This section determines which biaxial strain in the (001) plane brings the mean nearest-neighbour distance of TiPtSiGe (Pmc2_1) to 2.5070 Å within 0.0004 Å, using r2SCAN in GPAW. Calculations are available only at 0, +1.5, +3 and +4.5 %.

The first run, at +1.5 %, gives 2.5041 Å.

So far the value is too low. It is known that stretching a crystal usually moves its atoms apart. The next run accordingly used +3 % and obtained 2.5069 Å. The value falls within the tolerance, which ends the search after two runs.